This entry records the search for the share of Sc replaced by Al at which the bulk modulus of ScIr (CsCl type) reaches 182.9 GPa, within 3.0 GPa. Each run is a PET-OMAD-S calculation performed in UPET. Calculations are available only at the following settings: 0, 25, 50, 75 and 100 %.

A first calculation at 0 % returns 164.0 GPa. At the extreme setting used first, the value was too low. This leaves only the settings on one side to be tried. The run at 25 % gives 182.4 GPa. This lies within the tolerance around the target of 182.9 GPa, and the search ends after two runs.